The question addressed was at what pressure the mean nearest-neighbour distance of Sc2Ge2Te5 (P-3m1) would be 2.889 Å, with a tolerance of 0.005 Å. It was answered by a series of rev-vdW-DF2 calculations in Quantum ESPRESSO 7.5. The calculations were restricted to 0, 2, 4, 6 and 8 GPa, and no other settings were available.

The search began at 4 GPa, where the result was 2.861 Å.

The current value was too low, and because pressure usually brings the atoms closer together, the search turned to the side this implied. At 0 GPa the result was 2.915 Å.

The last two results, joined by a straight line, pointed to roughly 1.9 GPa. Since 2 GPa was the nearest available setting, the run was made there, giving 2.886 Å.

This value satisfied the tolerance set for the target, and the search finished after three runs in total.